It was to be determined which of 13 crystals that contain indium has a band gap of 1.31 eV within 0.05 eV. Candidates were calculated one after the other using FLEUR at the PBEsol level. Structural relaxation had been performed with HSE06 before the calculations reported here.

Known values of the mean atomic mass for the candidates are listed as follows.

```
candidate    structure  mean atomic mass (u)
InCdPS             R3m                    73
CaMgInAgSe4        I-4                    75
InAgSeS            R3m                    83
Zn2InCuS4        I-42m                    55
InAgGeSe4          I-4                    87
In2S3             R-3c                    65
In2O3             R-3c                    56
LiInO2            R-3m                    38
Mg2InAgSe4       I-42m                    73
LiInSe2           R-3m                    70
InAgSe2          I-42d                    95
Al3InP4           Amm2                    40
InAgO2        P6_3/mmc                    64
```

In earlier results for crystals that contain indium, candidates with a higher mean atomic mass mostly showed a smaller band gap. The search is directed accordingly.

The search was started with LiInO2. Its band gap was found to be 2.39 eV.

Since the last result was too high, a candidate with a higher mean atomic mass was taken. For In2S3 (65 u), 0.40 eV was obtained.

Drawing a straight line through the previous two results pointed to a mean atomic mass of about 53 u. Among those left, Zn2InCuS4 (55 u) was closest. Its result was 0.72 eV.

Since the last result was too low, a candidate with a lower mean atomic mass was taken. For Al3InP4 (40 u), 1.28 eV was obtained.

The target of 1.31 eV is thus met within the tolerance, and the search is concluded after four runs.